In search of the right strain along [001] under uniaxial stress: the minimum direct gap of BaTiO3 (P4mm)

At which strain along [001] under uniaxial stress does the minimum direct gap of BaTiO3 (P4mm) come to 2.287 eV, within 0.007 eV? I tried to answer this with PBE calculations in Quantum ESPRESSO. I could only run the calculations at -3, -2, -1 and 0 %, so the answer has to come from those settings.

The first calculation, at 0 %, comes out at 2.376 eV. At the edge of the available range, the first setting gives a value above the target. The search is thus restricted to one side. Setting -1 % is tried next and yields 2.336 eV. Fitting a straight line to the last two runs points to about -2.2 %. The nearest setting, -2 %, gives 2.290 eV. Since this is within the tolerance, there was no need for another run.